# Search over biaxial strain in the (001) plane for a set mean nearest-neighbour distance of Ba2GeSnO6 (P4/mmm)

The mean nearest-neighbour distance of Ba2GeSnO6 (P4/mmm) should come to 2.1307 Å (tolerance 0.0010 Å). The biaxial strain in the (001) plane is varied, and each setting is calculated with PBEsol in GPAW 26.7.0. Runs can be done only at -1.2, 0, +1.2 and +2.4 %.

Beginning with -1.2 %, the value comes out at 2.1218 Å.

Stretching a crystal usually moves its atoms apart. With the value too low, that points to 0 % as the next setting. Result: 2.1313 Å.

This meets the target of 2.1307 Å. Search ends.